A search among crystals that contain magnesium for a chosen minimum direct gap

We looked for a crystal with a minimum direct gap of 1.642 eV, within 0.100 eV, among 9 crystals that contain magnesium. Each candidate was calculated in turn with PBEsol in VASP 6.6.1.

For each candidate, the volume per atom was available from previous calculations, as the table shows.

| candidate | structure | volume per atom (Å³) |
|---|---|---|
| MgBeHg2S4 | P3m1 | 21.807 |
| MgHfO3 | Pnma | 11.132 |
| Mg4Ta2O9 | P321 | 11.199 |
| Lu2MgS4 | I-42d | 18.537 |
| MgCd2Te2Se | P3m1 | 31.641 |
| Li2MgGeO4 | C2/m | 8.807 |
| RbMg2AsSe | I-4m2 | 31.790 |
| LiMgSb | P6_3mc | 23.714 |
| MgZn6HgS8 | P3m1 | 20.338 |

For crystals that contain magnesium, earlier work had found that the minimum direct gap tended to be smaller when the volume per atom was larger. This served as a guide in choosing candidates. The first candidate was Lu2MgS4, whose minimum direct gap came out at 2.297 eV. This was too high, so a crystal with a larger volume per atom was taken next: MgBeHg2S4, whose volume per atom was 21.807 Å³. It gave 0.204 eV. A straight line through the two most recent results met the target at a volume per atom of about 19.560 Å³. Since MgZn6HgS8 came nearest with 20.338 Å³, it was taken next and gave 1.091 eV. After three runs, the search was brought to a close with no crystal found. The results gathered up to that point, read according to the guiding rule, placed the volume per atom of the sought crystal between 18.537 Å³ and 20.338 Å³. No remaining candidate had a value in that interval, and the closest result had been 1.091 eV for MgZn6HgS8.